## Tuning SnO2 (rutile) to a chosen maximum zone-centre phonon frequency without LO shift by varying the biaxial strain in the (001) plane

Using VASP with PBEsol, we search for the biaxial strain in the (001) plane at which SnO2 (rutile) has a maximum zone-centre phonon frequency without LO shift of 700.25 cm⁻¹, to within 2.00 cm⁻¹. Runs can be done at 0, +1, +2 and +3 %, but not at any setting in between or beyond.

At 0 %, the first result is 733.07 cm⁻¹.

Starting at one end of the range gave a value above what we want. From here the search can only go one way, so we try +2 %. The result is 699.62 cm⁻¹. This lies within the tolerance, and we stop here after two runs.